**Identifying a crystal with a specified minimum direct gap among crystals of three elements**

The aim of this search is to find which of 12 crystals of three elements has a minimum direct gap of 4.513 eV, within 0.100 eV. The minimum direct gap is calculated for one candidate at a time with PBEsol+U in Quantum ESPRESSO. All calculations start from structures that had previously been relaxed with PBEsol. The mean atomic mass of each candidate is already known and is listed in the following table.

```
candidate         structure  mean atomic mass (u)
TiGeO4                 P6_3                  30.7
Zn4TeS3                P3m1                  60.7
HfSiO4                F-43m                  45.1
HfTiO4               I4_1md                  48.4
SrTiO3                 P4mm                  36.7
CdFe2O4            I4_1/amd                  41.2
PbTiO3     cubic perovskite                  60.6
HfTiO4                 P6_3                  48.4
SiGeO4                 Cmmm                  27.5
TiSiO4                F-43m                  23.3
TiSiO4                 Fmmm                  23.3
CaIn2Te4                I-4                 111.4
```

For crystals of three elements, a higher mean atomic mass has mostly been accompanied by a smaller minimum direct gap in earlier results. This relation is used to direct the search. The search started from CaIn2Te4, for which the calculated minimum direct gap is 1.329 eV. The result lies below the target. Accordingly, PbTiO3 was selected, whose mean atomic mass of 60.6 u is lower. Its calculation yielded 1.986 eV. As the value is too low, the search moved to a lower mean atomic mass, taking TiSiO4 (F-43m) (23.3 u). The outcome was 4.549 eV. This crystal is therefore the one sought, and the search is concluded after three runs.